**Screening crystals that contain thorium by longitudinal speed of sound**

Which of 11 crystals that contain thorium has a longitudinal speed of sound of 4.108 km/s, within 0.090 km/s? We calculate the longitudinal speed of sound with r2SCAN in the unnamed plane-wave code, one candidate after another. The following table shows the mean nearest-neighbour distance of each candidate, taken from earlier calculations.

| candidate | mean nearest-neighbour distance (Å) |
|---|---|
| ThY3 (Cu3Au type) | 3.5894 |
| Th2InH4 (I4/mcm) | 2.2384 |
| ThRu2Ge2 (I4/mmm) | 2.6110 |
| ThGeO4 (I4_1/amd) | 1.8572 |
| ThPt3 (Cu3Au type) | 2.9818 |
| ThK2F6 (P-62m) | 2.4062 |
| ThWB4 (Cmmm) | 2.0602 |
| ThOs2Ge2 (I4/mmm) | 2.6243 |
| ThNi2 (cubic Laves) | 2.7201 |
| ThAl8Pd4 (I4/mmm) | 2.6660 |
| ThRb2F6 (P-62m) | 2.4439 |

The choice follows a trend from earlier results for crystals that contain thorium: where the mean nearest-neighbour distance is larger, the longitudinal speed of sound is mostly lower.

Our first calculation, for ThGeO4, gives a longitudinal speed of sound of 5.861 km/s. Since the result is too high, the next candidate has a larger mean nearest-neighbour distance. We choose ThRu2Ge2 (2.6110 Å) and obtain 5.025 km/s. A linear estimate from the last two results places the target near a mean nearest-neighbour distance of 3.4378 Å. The nearest remaining candidate is ThY3 (3.5894 Å), which yields 3.335 km/s. A straight line through the last two results crosses the target at a mean nearest-neighbour distance near 3.1419 Å. We therefore calculate ThPt3, whose mean nearest-neighbour distance of 2.9818 Å is closest, and get 3.708 km/s. The result is too low. A smaller mean nearest-neighbour distance points to ThNi2, with 2.7201 Å, and the calculation gives 4.057 km/s. This crystal is the one the search looks for, so it ends here.